At which pressure does Pt7Si4 (Imm2) have a density of 15.645 g/cm³, to within 0.030 g/cm³? We address this with PBEsol calculations in VASP 6.6.1. Runs were possible only at the settings 0, 2, 4 and 8 GPa.

The starting point is 0 GPa. It gives 15.360 g/cm³. The value obtained so far is too low. Since pressure raises the density, the search moves to 2 GPa. This run gives 15.495 g/cm³. Fitting a straight line to the last two runs points to about 4.2 GPa. We take 4 GPa as the nearest option. The result is 15.625 g/cm³. This is close enough to the target value of 15.645 g/cm³. The search therefore ends.